The aim is to find the strain along [111] under uniaxial stress at which the volume per atom of ZnO (zinc blende) equals 12.17 Å³ to within 0.01 Å³. Calculations were performed with PBE+D3(BJ) in VASP 6.6.1. Within this data set, the setting takes the values -0.8, 0, +0.8 and +1.6 % only.

The first run, at 0 %, gives 12.13 Å³. It is known that stretching a crystal usually gives it more volume. As the value so far is too low, the next run used +0.8 % and yielded 12.16 Å³. This meets the target within the tolerance, so the search terminates.